**Which share of Na replaced by K brings the density of NaBr (rock salt) to a set value**

The question is which share of Na replaced by K gives NaBr (rock salt) a density of 3.29 g/cm³, to within 0.02 g/cm³, and it is answered by PBEsol calculations in VASP 6.6.1. Calculations are available only at 0, 25, 50, 75 and 100 %, so the answer has to be chosen from among these settings.

Starting at 25 %, the result is 3.09 g/cm³.

The value is below the target, but one run alone does not show the direction, so we try 0 % next and obtain 3.29 g/cm³.

The result agrees with 3.29 g/cm³ to within the tolerance, and no further runs are needed.